For SiC (P6_3mc), the biaxial strain in the (11-20) plane that brings the band gap to 2.8 eV within 0.1 eV was sought through calculations with DD-RSH-CAM in the unnamed code. Prior to these calculations, the structures were relaxed with r2SCAN. No settings other than 0, +1, +2 and +3 % can be used in the calculations.

Initially, a value of 3.2 eV was obtained at 0 %. Since the first run, at the outermost setting, gave too high a value, only one direction was left open. Accordingly, +2 % was examined next, and 3.0 eV was obtained.

The direction proved correct but the step too small, and a further run at +3 % gave 2.8 eV. As this falls within the tolerance, no further settings were examined.